Reaching a target mean nearest-neighbour distance in MoTeS (Cm) by varying the strain along [001] under uniaxial stress

The task is to find the strain along [001] under uniaxial stress that brings the mean nearest-neighbour distance of MoTeS (Cm) to 2.513 Å, within 0.001 Å. Each run is a PBE+D3(BJ) calculation in VASP. Runs are available only at 0, +1.5, +3 and +4.5 %.

We begin at 0 %. The result is 2.500 Å. So far the value is too low. We know that stretching a crystal usually moves its atoms apart. The search therefore moves to +3 %. The result is 2.508 Å.

A linear estimate from the last two runs points to about +4.9 %. The closest setting we can use is +4.5 %. The result there is 2.512 Å. This meets the target within the tolerance. The search took three runs.